## Finding the biaxial strain in the (100) plane at which Mg2SiSnAs4 (I-4) reaches a target density

The question is which biaxial strain in the (100) plane gives Mg2SiSnAs4 (I-4) a density of 4.13 g/cm³, with a tolerance of 0.01 g/cm³. LDA calculations in GPAW settle it. Only the settings -2, -1, 0, +1 and +2 % are available for calculation, and no values in between can be run.

First, 0 %: the run gives 4.16 g/cm³.

It is known that stretching a crystal usually lowers its density. Because the current value is too high, the next run used +2 % and obtained 4.09 g/cm³.

The last two runs, joined by a straight line, point to about +0.9 %. At +1 %, the nearest available setting, the result is 4.13 g/cm³.

The target is met at +1 %, with 4.13 g/cm³. That took three runs.